Calculations with PBE+D3(BJ), performed in VASP 6.6.1, are used to determine the biaxial strain in the (0001) plane at which Pt2SnS6 (P-31m) attains a minimum direct gap of 0.857 eV, to within 0.030 eV. The set of settings at which calculations were possible is limited to -2, -1, 0, +1 and +2 %.

The first calculation, at 0 %, gives 0.996 eV. The result exceeds the target, but one run alone does not show which way to move. A second run at +1 % gives 0.868 eV. With this result inside the tolerance, the search is complete after two runs.